Runs with r2SCAN in VASP 6.6.1 are used to pin down the biaxial strain in the (001) plane at which the volume per atom of MgSe (zinc blende) equals 26.575 Å³, to within 0.050 Å³. Only -3, -1.5, 0, +1.5 and +3 % are on offer as run settings.

We begin at 0 %, which gives 26.180 Å³. Current result too low. Physically, stretching a crystal usually gives it more volume. That points towards +1.5 %, which returns 26.401 Å³. By a linear estimate the target sits at about +2.7 %, so the next run is at the nearest available setting, +3 %. Result: 26.560 Å³. Inside the tolerance, so no further runs are needed. Three runs in all.